# Which value of the biaxial strain in the (110) plane gives GaInCdSe4 (I-4) the required band gap

We want the biaxial strain in the (110) plane that brings the band gap of GaInCdSe4 (I-4) to 1.609 eV, with a tolerance of 0.010 eV. To find it, we run calculations with r2SCAN in GPAW 26.7.0 at several settings. For this exercise, a calculation can be done at -4.5, -3, -1.5 and 0 %, but not in between or beyond these values.

At −3 %, the first calculation gives 1.540 eV.

We are below the target and need a second point to find the direction. At −1.5 %, the result is 1.613 eV.

This meets the target of 1.609 eV within the tolerance, which took two runs in all.

An interpolation between the runs shows that exactly 1.609 eV would come at about −1.58 %.